The mean nearest-neighbour distance across crystals of three elements and the search for a desired value

There are 12 crystals of three elements to choose from, and the aim is a mean nearest-neighbour distance of 2.7822 Å, within 0.0300 Å. Each candidate's mean nearest-neighbour distance is computed separately at the PBE level in CP2K 2026.2. The candidates, together with their mean atomic mass, already known, are set out below.

<table>
<tr><th>candidate</th><th>mean atomic mass (u)</th></tr>
<tr><td>Ge6SnPb5 (P-4m2)</td><td>133</td></tr>
<tr><td>ZnCdO2 (Cmmm)</td><td>52</td></tr>
<tr><td>GaCuO2 (P3m1)</td><td>41</td></tr>
<tr><td>ZrHfO4 (R-3m)</td><td>56</td></tr>
<tr><td>In2AsP (P-4m2)</td><td>84</td></tr>
<tr><td>TaNbO5 (Pm)</td><td>51</td></tr>
<tr><td>TiTaGe2 (Pmm2)</td><td>94</td></tr>
<tr><td>AuPS4 (I-4)</td><td>59</td></tr>
<tr><td>YAlO3 (I4/mcm)</td><td>33</td></tr>
<tr><td>Al4CuIr (I422)</td><td>61</td></tr>
<tr><td>Zr2Nb4C3 (P-3m1)</td><td>66</td></tr>
<tr><td>LaTaO4 (Cmmm)</td><td>64</td></tr>
</table>

In earlier results for crystals of three elements, the mean atomic masses and mean nearest-neighbour distances have mostly risen together, a higher mean atomic mass usually meaning a larger mean nearest-neighbour distance. The selection follows this pattern.

1. First in line is ZnCdO2, with a calculated mean nearest-neighbour distance of 2.0550 Å.
2. As the result falls short of the target, the next candidate should have a higher mean atomic mass. TiTaGe2, with 94 u, yields 2.7435 Å.
3. This is too low, so a crystal with a higher mean atomic mass is taken next: Ge6SnPb5, whose mean atomic mass is 133 u. It gives 2.7740 Å.

This crystal therefore meets the requirement, and the search is complete.